Which of 12 crystals of space group I-4m2 that contain sulfur has a band gap of 1.7 eV, within 0.1 eV? We calculate the band gap for one candidate at a time, with PBE in VASP 6.6.1. For each candidate we already know the mean atomic mass:

```
candidate,mean atomic mass (u)
Zn2Cd3S5,62.83
Zr3S2,67.56
CdHg2S3,101.63
Mg2Zn3S5,40.51
PbTeS4,77.17
Be3Se2S,36.17
Cd2HgS3,86.93
Zn3Se2S,64.36
ZnCd2SeS2,72.22
BeCd2S3,55.00
Ag2PdS2,77.26
Mg2CdS3,42.87
```

Among crystals of space group I-4m2 that contain sulfur, a higher mean atomic mass mostly goes with a smaller band gap. Earlier results show this. It guides our choice.

We start with Ag2PdS2. The result is 0.0 eV. This lies below the target. So we move to a lower mean atomic mass. Mg2CdS3 has 42.87 u and gives 2.4 eV. Linear estimate puts the mean atomic mass at about 52.90 u, so BeCd2S3 (55.00 u) is next. It gives 1.7 eV. So this is the crystal we were looking for.